At what biaxial strain in the (100) plane does the volume per atom of SiO2 (Ima2) come to 18.062 Å³ within 0.020 Å³? I determined this with LDA calculations in VASP 6.6.1. The available runs cover -0.8, 0, +0.8 and +1.6 % and nothing in between.

The first run, at +1.6 %, gives 18.166 Å³. With the value too high, I used what is known from physics: stretching a crystal usually gives it more volume. That pointed me to 0 %, and the run gave 17.915 Å³.

Drawing a straight line through the last two results puts the target at about +0.94 %. At +0.8 %, the nearest setting I can use, the result is 18.061 Å³. That is within the tolerance, so I ended the search here after three runs.

Each run discussed in this entry appears in the following table, in the order it was made.

| strain (%) | volume per atom (Å³) |
|---|---|
| 1.6 | 18.166 |
| 0 | 17.915 |
| 0.8 | 18.061 |